At what share of Ta replaced by V does the longitudinal speed of sound of TaB2 (P6/mmm) reach 8.380 km/s, within 0.200 km/s? Calculations with PET-OMAD-S in UPET were used to find out. Calculations are available only at the following settings: 0, 33.3, 66.7 and 100 %.

Starting from 33.3 %, the first result is 7.216 km/s. The value is below the target. With only one point the direction is not yet known, so we tried 0 % next and got 6.414 km/s. A straight-line estimate through the last two runs lands at about 82 %. Since 66.7 % is the nearest available setting, that was run next, giving 8.366 km/s. That is close enough to the target of 8.380 km/s, and the search ends.